**Finding the pressure that gives a target lattice parameter b for NbSbO4 (Cmmm)**

Calculations with PBEsol in Quantum ESPRESSO were used to find the pressure at which the lattice parameter b of NbSbO4 (Cmmm) is 6.981 Å, within 0.010 Å. There are no runs outside 0, 4, 8 and 12 GPa, so intermediate settings cannot be checked.

The initial calculation at 0 GPa gives 7.139 Å. Current result: too high. Pressure usually shortens the lattice parameters, so the correction points one way, and 4 GPa is the next run. It gives 7.052 Å.

From a linear estimate the target lies at about 7.3 GPa, so next is 8 GPa, the closest available. It gives 6.980 Å. That is close enough to 6.981 Å to be within the tolerance, so no further runs are needed.